Finding the biaxial strain in the (100) plane that gives Cd4Te3Se (Cm) the mean nearest-neighbour distance I want

Which biaxial strain in the (100) plane brings the mean nearest-neighbour distance of Cd4Te3Se (Cm) to 2.7449 Å, within 0.0020 Å, can be answered with PBE calculations in GPAW, and that is what was done here. Keep in mind that the available settings are limited to -2.4, -1.2, 0, +1.2 and +2.4 %.

The first run, at 0 %, gives 2.7715 Å.

At this point the result is too high. We know that stretching a crystal usually moves its atoms apart, so the search moves to -1.2 %, and that run gives 2.7588 Å.

A linear estimate from the last two results points to roughly -2.5 %. Running at -2.4 %, the nearest setting to that, gives 2.7463 Å.

That meets the target within the tolerance, so we can stop here.